Screening crystals of space group P6/mmm for a chosen density

To find the crystal among 13 crystals of space group P6/mmm whose density is 14.26 g/cm³, within 0.70 g/cm³, the candidates were calculated one by one with the unnamed plane-wave code at the LDA level. Each candidate is listed below together with its mean atomic mass, which was known in advance.

| candidate | mean atomic mass (u) |
|---|---|
| TaN | 97.48 |
| Ir | 192.22 |
| Ti | 47.87 |
| Y | 88.91 |
| YbB2 | 64.89 |
| B2AsN | 27.64 |
| Be | 9.01 |
| Se | 78.97 |
| Os | 190.23 |
| TlPt | 199.73 |
| W | 183.84 |
| Ag | 107.87 |
| BaRe2 | 169.92 |

Among crystals of space group P6/mmm, previous results suggest that when the mean atomic mass is higher, the density is mostly higher too, so this relation was used to select candidates.

Starting with Se, the density comes out as 6.75 g/cm³. Since the result is too low, I chose a crystal with a higher mean atomic mass next, namely BaRe2 (169.92 u), and it gives 10.81 g/cm³. The result is too low, which points to a higher mean atomic mass. The next candidate is therefore TlPt, with a mean atomic mass of 199.73 u, and it gives 14.91 g/cm³. That is within the tolerance, which identifies this crystal as the one being searched for.